This search looks for the strain along [010] under uniaxial stress at which the uniaxial stress of W2MoO9 (Cmmm) equals -8.36 GPa, to within 0.80 GPa. All runs are done with PET-OMAD-S in UPET 0.3.1. A run can be set up at -2.4, -1.2, +1.2 and +2.4 %, but not at any other setting.

At +2.4 %, the first value is 7.86 GPa. The current result is too high, and more stretching needs more tensile stress. The search therefore continues with +1.2 %, which gives 3.97 GPa.

A straight line through the last two runs reaches the target at about -2.6 %. The nearest available setting is -2.4 %, which gives -8.42 GPa. This result is close enough to the target, so no further run is needed.